**The biaxial strain in the (111) plane needed for a set volume per atom of AlFe3 (Fm-3m)**

For AlFe3 (Fm-3m), find the biaxial strain in the (111) plane that gives a volume per atom of 12.150 Å³, within 0.040 Å³. Method PET-OMat-S, program UPET 0.3.1. The settings are limited to -2, -1, 0, +1 and +2 %.

The first setting, 0 %, gives 11.743 Å³. The result so far is too low, and stretching a crystal usually gives it more volume. +1 % is therefore next and gives 11.943 Å³. By a linear estimate the target lies at about +2.0 %. Next run at +2 %, the nearest setting: 12.149 Å³. This is within tolerance, and the search ends after three runs.